To find a crystal with a Fermi velocity of 7.46 ×10⁵ m/s, within 0.20 ×10⁵ m/s, among 9 crystals that contain palladium, the candidates are calculated successively with TPSS in VASP 6.6.1. The candidates, together with their mean nearest-neighbour distances from earlier calculations, are listed below.

| candidate | structure | mean nearest-neighbour distance (Å) |
|---|---|---|
| MnGaPd2 | Heusler | 2.659 |
| MnCoPdPt | P4mm | 2.524 |
| FePd3 | Cu3Au type | 2.726 |
| PdSn | CsCl type | 2.884 |
| PdTe2 | CdI2 type | 2.721 |
| TaPd3 | I4/mmm | 2.758 |
| Co2Pd | P4/mmm | 2.509 |
| PdSn | R-3m | 2.813 |
| InPdSn2 | P-3m1 | 2.771 |

Earlier results for crystals that contain palladium show that those with a larger mean nearest-neighbour distance mostly have a higher Fermi velocity, and this guides the choice of candidates.

For Co2Pd, the first candidate, the calculation yields 2.72 ×10⁵ m/s. The result lies below the target. A candidate with a larger mean nearest-neighbour distance is therefore selected, namely InPdSn2, at 2.771 Å, and its calculation yields 7.40 ×10⁵ m/s. Accordingly, this is the crystal that was looked for, and no further candidates need be examined.